This experiment searches 12 crystals that contain tin for a mean nearest-neighbour distance of 1.90 Å, allowing 0.04 Å either way. Each candidate is calculated separately with PBE+D3, using CP2K. As a guide, the mean atomic mass of each candidate, already known, is listed in the following table.

| candidate | structure | mean atomic mass (u) |
|---|---|---|
| MgSnSb2 | Ima2 | 96.6 |
| Al2AgSn2Sb | P-6m2 | 86.8 |
| Ge2SnPb | P3m1 | 117.8 |
| GeSnF8 | C2/m | 34.3 |
| Sn3TeSeS4 | P3m1 | 76.8 |
| Si2GeSnO8 | Pmmm | 31.3 |
| In2GeSnO6 | R3 | 51.7 |
| MgAuSn | half-Heusler | 113.3 |
| SiSn | zinc blende | 73.4 |
| ZnSn2O3 | P2_1/m | 58.5 |
| SnO2 | P3_221 | 50.2 |
| Zn5SnS6 | P3m1 | 53.2 |

The choice of candidates is guided by a trend seen in earlier results for crystals that contain tin: where the mean atomic mass is higher, the mean nearest-neighbour distance is mostly larger as well.

We start with ZnSn2O3. Its mean nearest-neighbour distance comes out as 2.13 Å.

The value is too high. We move to a lower mean atomic mass and take SnO2 (50.2 u), which gives 1.97 Å.

Since the value is too high, the next crystal should have a lower mean atomic mass. The choice is GeSnF8, at 34.3 u, and it yields 1.88 Å.

The result matches the target of 1.90 Å within the tolerance, and this crystal is the one sought. The search ends after three runs.